Using PBE in VASP 6.6.1, I calculate the work function of one candidate at a time, looking among 10 films that contain potassium for a value of 4.2 eV within 0.1 eV. For each candidate, the mean nearest-neighbour distance is already known from earlier calculations:

| candidate | crystal structure | film | mean nearest-neighbour distance (Å) |
|---|---|---|---|
| KSb(010) | P2_1/c | 17.7 Å | 3.214 |
| K3Na(111) | – | 12 Å, Na at the surface | 4.186 |
| KNi2S2(101) | I4/mmm | 11.0 Å | 2.416 |
| KMnP(100) | P4/nmm | 3.8 Å | 2.548 |
| CsK3(111) | – | 12 Å, Cs at the surface | 4.543 |
| KMg2(110) | – | 11 Å, Mg at the surface | 3.702 |
| KHg2(110) | Imma | 4.5 Å | 3.325 |
| KNiS2(001) | C2/c | 5.1 Å | 2.357 |
| KLaAl8(010) | C2/m | 4.4 Å | 2.798 |
| KTl2Bi(110) | Heusler | 8.6 Å | 3.468 |

For films that contain potassium, earlier results show mean nearest-neighbour distance and work function mostly moving in opposite directions: a larger mean nearest-neighbour distance usually means a smaller work function. I pick candidates accordingly.

First, KSb(010): 3.2 eV.

That is too low, so I turn to a crystal with a smaller mean nearest-neighbour distance: KNiS2(001), at 2.357 Å. It gives 4.8 eV.

A straight line through the last two results puts the target at a mean nearest-neighbour distance of about 2.678 Å. Of those left, KLaAl8(010) comes nearest (2.798 Å), and it gives 3.6 eV.

Fitting a straight line to the last two results gives a mean nearest-neighbour distance of about 2.578 Å. The nearest candidate left is KMnP(100), at 2.548 Å, which gives 3.3 eV.

For KMnP(100), the value went the wrong way, which shows that the mean nearest-neighbour distance is only part of the picture. Since the value falls short, I move to a smaller mean nearest-neighbour distance and choose KNi2S2(101) (2.416 Å). The result is 4.2 eV.

This crystal meets the target, which ends the search after five runs.